The goal is an in-plane stress of 5.7 GPa, within 0.6 GPa, for ScInN2 (C2/m), and the setting we vary is the biaxial strain in the (001) plane. All runs use PET-OMAD-S in UPET. The calculations can only be carried out at -1.6, -0.8, +0.8 and +1.6 %, so the answer has to come from among these settings.

Starting from -1.6 %, the result is -6.5 GPa. Our current value is too low. Physics points the way here: more stretching needs more tensile stress. Following that, we moved to +0.8 % and obtained 3.0 GPa.

From a straight line through the previous two points, the target should lie at roughly +1.48 %. Running at the nearest setting, +1.6 %, gives 5.8 GPa. The result is within the tolerance, which completes the search after three runs.